The question is which of 13 crystals of space group Cmmm has a maximum zone-centre phonon frequency without LO shift equal to 246.78 cm⁻¹ to within 30.00 cm⁻¹. Candidates are calculated one after another with MACE-MPA-0, using MACE.

Values of mean nearest-neighbour distance for all candidates are available from earlier calculations and are given in the table.

\begin{tabular}{lr}
\hline
candidate & mean nearest-neighbour distance (Å) \\
\hline
CoMo7 & 2.6845 \\
Zr2TiSiO8 & 1.9005 \\
Ca4TiRuO8 & 2.0396 \\
MgCrF4 & 2.0069 \\
WSO6 & 1.7041 \\
NbSiO4 & 1.8446 \\
AlWS4 & 2.3367 \\
FeIr2Sn3 & 2.7014 \\
YZnNi4 & 2.5061 \\
LaWO4 & 2.0635 \\
LaGaInCo & 2.6726 \\
GaFe2B2 & 2.0027 \\
MgCdSn2Se4 & 2.8804 \\
\hline
\end{tabular}

Earlier results for crystals of space group Cmmm show that those with a larger mean nearest-neighbour distance mostly have a lower maximum zone-centre phonon frequency without LO shift. This guides the choice of candidates.

Run 1, NbSiO4: 823.56 cm⁻¹. Above target. Selecting a larger mean nearest-neighbour distance: CoMo7, mean nearest-neighbour distance 2.6845 Å, result 228.00 cm⁻¹. CoMo7 meets the target with 228.00 cm⁻¹. The search required two runs.